This section seeks the pressure that brings the mean nearest-neighbour distance of BaCaTiNbO6 (P4mm) to 2.117 Å within 0.002 Å, using a series of PBE calculations in Quantum ESPRESSO. The set of settings at which calculations were possible is limited to 0, 5, 10 and 15 GPa.

Calculated at 15 GPa, the value is 2.087 Å.

Given that the present result is too low, and given that pressure usually brings the atoms closer together, the appropriate next setting is 5 GPa. It gives 2.118 Å. Since this agrees with the target of 2.117 Å to within the tolerance, the search concludes after two runs.